## GaInP2 (P3m1): the pressure that gives the wanted lattice parameter c

Calculations with LDA in GPAW 26.7.0 are used to find the pressure at which GaInP2 (P3m1) has a lattice parameter c of 6.5293 Å, to within 0.0020 Å. No settings other than 0, 0.5, 1 and 1.5 GPa were considered in the runs.

The search is started at 0 GPa, which gives 6.5526 Å. So far the value is too high. 1 GPa is tried next, since pressure usually shortens the lattice parameters. It gives 6.5287 Å.

With this, the tolerance is satisfied. In total, two runs were made. For exactly 6.5293 Å, interpolation between the runs suggests a setting of about 0.975 GPa.